Of 13 crystals of three elements, one was sought with an effective hole mass of 1.356 mₑ, within 0.060 mₑ. The effective hole mass was calculated candidate by candidate, using PBEsol in VASP. Geometry: relaxed with r2SCAN prior to the calculations recorded here. Known from previous calculations, the minimum direct gap of the candidates was as follows.

| candidate | structure | minimum direct gap (eV) |
|---|---|---|
| Al3Ga4As7 | Cm | 1.00 |
| ZrSiC2 | P6_3mc | 0.86 |
| Al5InP6 | Cm | 1.46 |
| ScInO3 | R-3c | 1.92 |
| B4PN3 | Cm | 0.84 |
| Ti2Si3C5 | P3m1 | 1.22 |
| Sr3Ti2O7 | I4/mmm | 2.12 |
| AlInO3 | R-3c | 2.13 |
| Sr3Hf2O7 | I4/mmm | 3.78 |
| Sr3Sn2O7 | I4/mmm | 2.70 |
| NaAuTe4 | P2/c | 0.85 |
| ZrSnO3 | P4mm | 2.07 |
| CuSbSe2 | Pnma | 0.56 |

Previous results for crystals of three elements had shown that the effective hole mass was mostly larger where the minimum direct gap was larger. This was used to pick candidates.

Run 1 was on Sr3Sn2O7. The effective hole mass came to 1.261 mₑ.

The last result was below the target. Next was Sr3Hf2O7, chosen for its larger minimum direct gap of 3.78 eV, and it gave 1.361 mₑ.

That matched the target of 1.356 mₑ within the tolerance, and the search among crystals stopped here.